Search among 12 crystals of three elements for a Young's modulus of 222 GPa, within 7 GPa. Method: SevenNet-0 in SevenNet, one candidate per run.

The table below lists the mean nearest-neighbour distance of every candidate, taken from earlier calculations.

| candidate | structure | mean nearest-neighbour distance (Å) |
|---|---|---|
| Nb5VPt2 | P-4m2 | 2.6341 |
| NaBiTe2 | R-3m | 3.2030 |
| V6GeSn | Pm-3 | 2.3978 |
| AlRhRu | Pmmm | 2.5515 |
| GaIn6P7 | R3m | 2.5339 |
| Fe2NiCu | R-3m | 2.4941 |
| Zn2PBr | P-6m2 | 2.5403 |
| MoTeO6 | P4mm | 1.8671 |
| PtIrO4 | P-42_1m | 1.9905 |
| Sc3GaN4 | P4/mmm | 2.1894 |
| HfTiSi4 | P2/c | 2.5772 |
| Ir4Si3Ge | Pmc2_1 | 2.4230 |

For crystals of three elements, earlier results indicate that Young's moduli mostly fall as mean nearest-neighbour distances rise. Candidates are chosen accordingly.

Candidate 1, GaIn6P7: Young's modulus 75 GPa.

That is too low. Next comes a crystal with a smaller mean nearest-neighbour distance: MoTeO6, at 1.8671 Å. It gives 223 GPa.

MoTeO6 meets the target of 222 GPa with 223 GPa, after two runs.